The aim here is to find the biaxial strain in the (10-10) plane at which Ta2NbN3 (P-6) has a volume per atom of 11.11 Å³ to within 0.03 Å³. We address this with PBEsol in VASP. Runs are available at -2, -1, 0, +1 and +2 % and at no other settings.

Our first calculation was done at 0 %. It yields 11.25 Å³. The value so far is too high. Since stretching a crystal usually gives it more volume, the next run moved to -1 %, which gave 11.11 Å³. The result falls within the tolerance, so this setting is the one we keep.